Co3NiSi3Ge (R3): setting the in-plane stress by changing the biaxial strain in the (0001) plane

At which biaxial strain in the (0001) plane does the in-plane stress of Co3NiSi3Ge (R3) reach 3.38 GPa, within 0.80 GPa? Calculations with PBEsol in VASP answer this. Only the values -2, -1, +1 and +2 % can be sampled in the calculations.

The first run, at -2 %, gives -8.43 GPa. The value so far is too low. We know that more stretching needs more tensile stress. The next run therefore used +1 %. It gave 3.79 GPa. The value is within the tolerance. No further runs are needed. The search took two runs. Between the runs, an interpolation puts the exact value of 3.38 GPa at about +0.90 %.